Searching crystals of three elements for a target density

The goal is a density of 6.45 g/cm³, within 0.20 g/cm³, among 16 crystals of three elements. We calculate candidates one by one with PBEsol in VASP 6.6.1. For each candidate we already know the mean atomic mass, as listed below.

\begin{tabular}{lr}
\hline
candidate & mean atomic mass (u) \\
\hline
Sc2CdO4 (R3m) & 38 \\
ZnGa2S4 (I-42m) & 48 \\
Zn2Cd3S5 (I4/mmm) & 63 \\
Ni4Ag5Sn3 (P3m1) & 94 \\
Al5In3N8 (P3m1) & 37 \\
NbCo2Cu (P3m1) & 69 \\
CaHg2As2 (I4/mmm) & 118 \\
Ni3P2O8 (P2\_1/c) & 28 \\
ScNbAs2 (P-6m2) & 72 \\
Cu3AgO2 (Cmce) & 55 \\
ScBiO3 (Pnma) & 60 \\
Zn4PbTe5 (R3m) & 111 \\
Co3MoGe4 (R3) & 70 \\
InAgSn (Imm2) & 114 \\
HfNb3Si4 (Pm) & 71 \\
KNa3O2 (Pn-3m) & 23 \\
\hline
\end{tabular}

Earlier results for crystals of three elements show that those with a higher mean atomic mass mostly have a higher density. We use this to guide the choice. Our first calculation, for Sc2CdO4, yields 4.75 g/cm³. We need a higher result, so we take Zn2Cd3S5, with a higher mean atomic mass of 63 u. The calculation gives 5.69 g/cm³. The result is too low. Next comes ScNbAs2, whose mean atomic mass is higher at 72 u, and it yields 6.44 g/cm³. The search therefore ends with this crystal as the one we are looking for.